We sought, among 13 crystals of two elements, one with a mean nearest-neighbour distance of 1.987 Å, within 0.040 Å. The mean nearest-neighbour distance was calculated for one candidate at a time, using PBEsol in VASP.

The mean atomic mass of each candidate is already known and listed below.

| candidate | mean atomic mass (u) |
|---|---|
| NaF (P6_3/mmc) | 21.0 |
| Co7Ni (Pmm2) | 58.9 |
| Nd2O3 (P-3m1) | 67.3 |
| V2C (CdI2 type) | 38.0 |
| Li3N (P6/mmm) | 8.7 |
| BaSb2 (P2_1/m) | 127.0 |
| LaGa2 (I4_1/amd) | 92.8 |
| CsN2 (I4/mmm) | 53.6 |
| Cr3Ge (Pm-3n) | 57.2 |
| CrCu5 (Cmmm) | 61.6 |
| YCu (Pnma) | 76.2 |
| Cu2Ru (antifluorite) | 76.1 |
| HfSn (P2_13) | 148.6 |

For crystals of two elements, earlier results indicate that the mean nearest-neighbour distance is mostly larger where the mean atomic mass is higher. This served as a guide in the search.

Starting with BaSb2, we obtain a mean nearest-neighbour distance of 3.114 Å.

Being too high, the value calls for a lower mean atomic mass. For Li3N, with 8.7 u, the result is 2.004 Å.

With this result within the tolerance, the crystal meets the target of 1.987 Å, and no further candidates were examined.